Finding the biaxial strain in the (0001) plane at which ScN (P6_3/mmc) reaches a target density

Calculations with PBE in VASP determine at which biaxial strain in the (0001) plane the density of ScN (P6_3/mmc) reaches 3.686 g/cm³ within 0.008 g/cm³. Computations were restricted to -1.5, -0.75, 0, +0.75 and +1.5 %.

Starting at 0 %, the result is 3.604 g/cm³. The current value is too low, and stretching a crystal usually lowers its density. Accordingly, -0.75 % is tried next and yields 3.644 g/cm³. A straight line through the last two runs reaches the target at about -1.54 %. The nearest available setting, -1.5 %, gives 3.685 g/cm³. This is within tolerance of the target, and the search ends.